We search 10 crystals of space group Fm-3m for a density of states near the Fermi level of 0.292 states/eV per atom within 0.010 states/eV per atom. The density of states near the Fermi level of each candidate is calculated separately with PBEsol in VASP 6.6.1. Earlier calculations provide the mean nearest-neighbour distance for every candidate. The following table collects these values.

| candidate | mean nearest-neighbour distance (Å) |
|---|---|
| ScPb2SbS6 | 2.64 |
| La2TiVS6 | 2.48 |
| TiPd7 | 2.74 |
| HfTaIr6 | 2.76 |
| ScPb2AsS6 | 2.56 |
| Sr2CrWO6 | 2.11 |
| Li3Ga | 2.72 |
| La2TiCoO6 | 2.08 |
| ScPb2PS6 | 2.46 |
| Ba2PdWO6 | 2.14 |

Earlier results for crystals of space group Fm-3m show that those with a larger mean nearest-neighbour distance mostly have a higher density of states near the Fermi level. This guides the choice among the candidates.

For ScPb2AsS6, the first candidate, the density of states near the Fermi level is 0.547 states/eV per atom.

Since the value is too high, Ba2PdWO6 is taken next for its smaller mean nearest-neighbour distance of 2.14 Å. The result is 0.310 states/eV per atom.

The last two results, joined by a straight line, point to a mean nearest-neighbour distance of about 2.11 Å. Sr2CrWO6 is nearest among those left (2.11 Å) and gives 0.146 states/eV per atom.

The search ended without a match after three runs. Based on the results so far and the search rule, the sought crystal should have a mean nearest-neighbour distance between 2.11 Å and 2.14 Å. None of the untried candidates falls in this range. The closest result was that of Ba2PdWO6, with 0.310 states/eV per atom.